At what pressure does the band gap of Na2MgC2O6 (R-3) reach 4.54 eV, within 0.01 eV? We answer this with PBE calculations in VASP 6.6.1. Runs are limited to 0, 2.5, 5 and 7.5 GPa, and no intermediate settings are available.

We begin at 0 GPa, which gives 4.43 eV. A value that is too low at the outermost setting leaves only one direction for the search. The next run therefore used 5 GPa, and the value obtained was 4.51 eV.

The last two results define a straight line that meets the target at about 6.9 GPa. At 7.5 GPa, the nearest setting available, the value is 4.54 eV. This agrees with the target of 4.54 eV within the tolerance, and the search ends after three runs.

For reference, every run discussed so far is summarised below, in the order in which it was made.

| pressure (GPa) | band gap (eV) |
|---|---|
| 0 | 4.43 |
| 5 | 4.51 |
| 7.5 | 4.54 |